The task is to locate the pressure for which the minimum direct gap of Li2Se (antifluorite) equals 3.347 eV, with a tolerance of 0.040 eV. All runs use PBEsol in SIESTA. Because the runs were restricted to 0, 2, 4, 6 and 8 GPa, intermediate settings are not considered here.

Starting at 8 GPa, the calculation returns 4.121 eV. Because the opening run at the extreme end of the range already produced a value above the target, the search could move in one direction only. At 4 GPa the result was 3.772 eV. According to a linear estimate from the last two runs, the target lies at about -0.9 GPa. A run at the nearest available setting, 0 GPa, gives 3.352 eV. With this value inside the tolerance, no further runs are needed.